Which pressure brings the band gap of ZnH6C2 (P2_1/c) to 3.965 eV, within 0.010 eV, can be answered with rVV10 calculations in VASP, and that is what was done here. We can run the calculation at 0, 1, 2, 3 and 4 GPa and at no other setting.

A first calculation at 0 GPa comes out at 4.082 eV. The first run used the setting at the very end of the range, and its result was too high, so the search continued with the settings on the only side left, beginning with 1 GPa. It gave 4.019 eV.

Drawing a straight line through the two most recent points puts the target near 1.9 GPa, so the next run is at 2 GPa, the closest setting available, and it yields 3.962 eV. That falls within the tolerance, so no further runs are needed.